### Matching a target surface energy within a set of films that contain hafnium

We want to find, among 9 films that contain hafnium, one whose surface energy is 0.71 J/m² to within 0.03 J/m². Each candidate is calculated in turn with CHGNet 0.3.0 in the chgnet package.

The table below collects the mean nearest-neighbour distance for every candidate, taken from earlier calculations.

| candidate | crystal structure | film | mean nearest-neighbour distance (Å) |
|---|---|---|---|
| Hf3Si2(101) | P4/mbm | 8.0 Å | 2.628 |
| Hf2Pd(100) | I4/mmm | 8.2 Å | 2.801 |
| HfSO(001) | P2_13 | 8.4 Å | 2.161 |
| HfO2(100) | I4_1/amd | 4.0 Å | 1.989 |
| HfAl2PbO6(11-20) | P-3m1 | 3.5 Å | 1.901 |
| HfWO4(010) | Cmmm | 14.0 Å | 2.039 |
| HfN(10-10) | NiAs type | 5.4 Å | 2.195 |
| Hf2VRh(110) | P4/mmm | 4.5 Å | 2.730 |
| HfFeGe(10-10) | P-62m | 11.2 Å | 2.544 |

Since earlier results for films that contain hafnium show that those with a larger mean nearest-neighbour distance mostly have a higher surface energy, we let the mean nearest-neighbour distance guide which candidate comes next.

For HfAl2PbO6(11-20), the first candidate, the calculation yields 0.26 J/m². Because the result is too low, we choose HfN(10-10) next, whose mean nearest-neighbour distance of 2.195 Å is larger. Its value is 1.01 J/m². Fitting a straight line through the two most recent results gives a mean nearest-neighbour distance of about 2.077 Å, and the nearest remaining candidate, HfWO4(010) at 2.039 Å, yields 0.66 J/m². Below target. The next choice is HfSO(001), with a larger mean nearest-neighbour distance of 2.161 Å. Its result is 0.83 J/m². The search is closed without a match. In the course of four runs, the computed results and the search rule together indicated that the crystal we want should have a mean nearest-neighbour distance between 2.039 Å and 2.161 Å, yet none of the candidates still left to try has a mean nearest-neighbour distance in that span. The closest we came was with HfWO4(010), at 0.66 J/m².